Matching a wanted volume per atom among crystals that contain manganese

Which of 11 crystals that contain manganese has a volume per atom of 11.838 Å³, within 0.300 Å³? We calculate the volume per atom for one candidate at a time, with PBE in VASP.

For each candidate, the table shows its known mean atomic mass.

| candidate | structure | mean atomic mass (u) |
|---|---|---|
| MnSi2 | I4/mmm | 37 |
| Mn3AsC | Pm-3m | 50 |
| Li3Mn14Ag | Cm | 50 |
| HoTmMnB2 | Pnma | 82 |
| Pr2Mn3CoGe4 | P-4m2 | 80 |
| La4Mn2FeCoSn4 | I-42m | 105 |
| MnFe4Co3 | Cmmm | 57 |
| TaNbV3Mn | R3m | 80 |
| SrMnFeBiO6 | R3 | 50 |
| Pr2TbMnB7 | Cmcm | 52 |
| HoMnSi | Pnma | 83 |

Earlier results for crystals that contain manganese show a pattern. Those with a higher mean atomic mass mostly have a larger volume per atom. This guides the choice of the next candidate. The search begins with La4Mn2FeCoSn4. The calculation gives 25.302 Å³. That is too high. So the next crystal should have a lower mean atomic mass. We pick MnSi2, with 37 u. It gives 11.815 Å³. So the search has found its crystal. It took two runs.